Goal: find the strain along [001] under uniaxial stress that brings the transverse strain of Sb4Te3S3 (C2/m) to 0.188 % within 0.040 %, using LDA calculations in VASP. For this check, calculations are possible at -1.6, -0.8, +0.8 and +1.6 % only, and I cannot add intermediate settings.

The first run, at +1.6 %, gives -0.355 %. The value so far is too low. Since a crystal that is stretched in one direction usually shrinks across it, I moved to -0.8 %, which gave 0.198 %. This value is acceptable, and I stopped the search. By interpolation, the setting for exactly 0.188 % is close to -0.757 %.